Using RPBE in GPAW, we calculate the volume per atom of Cr2Al (I4/mmm) at several settings of the strain along [110] under uniaxial stress, looking for the one that gives 12.82 Å³ within 0.01 Å³. Runs are available at -1, 0, +1 and +2 % and at no other settings.

Starting at 0 %, the calculation returns 12.88 Å³. A value that is too high can be corrected with some basic physics: stretching a crystal usually gives it more volume. So we move to -1 %. This gives 12.82 Å³. That result is close enough to 12.82 Å³, and we can stop.